Reaching a set mean nearest-neighbour distance in HgPbS2 (R-3m) by adjusting the pressure

At which pressure does the mean nearest-neighbour distance of HgPbS2 (R-3m) come to 2.713 Å, within 0.004 Å? Calculations with LDA in Quantum ESPRESSO answer this. No values are stored for settings other than 0, 2, 4, 6 and 8 GPa.

The search opens with a run at 0 GPa, which gives 2.772 Å. The value so far is too high. Since pressure usually brings the atoms closer together, the next run uses 2 GPa, which gives 2.750 Å.

The last two runs, joined by a straight line, point to about 5.4 GPa. The nearest setting available is 6 GPa, and it gives 2.713 Å. With the target of 2.713 Å met within the tolerance, the search ends.